## A crystal with the wanted maximum atomic spin moment, picked from crystals that contain europium

Looking for a maximum atomic spin moment of 6.79 μB within 0.01 μB among 13 crystals that contain europium, calculating one candidate at a time with PBE+U in VASP. Earlier calculations give the volume per atom for all candidates, collected in this table.

| candidate | structure | volume per atom (Å³) |
|---|---|---|
| Li4EuPt | Pmma | 20.73 |
| Eu2CuAg11 | Pmc2_1 | 20.88 |
| EuIn2Co4Ni5 | P4/mbm | 14.01 |
| Eu3Pd13B2 | P6/mmm | 17.65 |
| EuNiPt2Ge2 | P6_3/mmc | 18.72 |
| Eu2YGa6Ni9 | P6/mmm | 15.56 |
| EuMg2InPd3 | Pmmn | 21.32 |
| EuIr4C4 | P4_2/nmc | 15.14 |
| BaEu2Ir4Si16 | I4/mmm | 18.43 |
| Eu2Ni5C3 | P4/mbm | 13.86 |
| EuW4Si2 | Pnnm | 18.84 |
| Li5EuIn | Pnma | 22.57 |
| EuPd4C4 | P4_2/nmc | 12.92 |

Earlier results for crystals that contain europium show that those with a larger volume per atom mostly have a larger maximum atomic spin moment, which helps pick the next candidate.

Eu2YGa6Ni9 goes first and gives 6.70 μB. Too low, so we chose Li5EuIn, with a larger volume per atom of 22.57 Å³. It gives 6.79 μB. This one fits 6.79 μB within the tolerance, so the search ends here after two runs.